At which strain along [100] under uniaxial stress does the volume per atom of HgCdTe2 (Pmc2_1) come to 35.781 Å³, within 0.020 Å³? We answer this with r2SCAN calculations in VASP. At present, runs can be done only at 0, +1.2, +2.4 and +3.6 %.

Starting at 0 % gives 35.447 Å³. So far the result is too low, and stretching a crystal usually gives it more volume. The search therefore moves to +1.2 %, giving 35.581 Å³. Right direction, too short a step. We continue to +2.4 % and get 35.697 Å³. A linear estimate from the last two runs puts the target near +3.3 %. We run at +3.6 %, the closest available setting, and get 35.794 Å³. This is within tolerance of the target, so the search ends.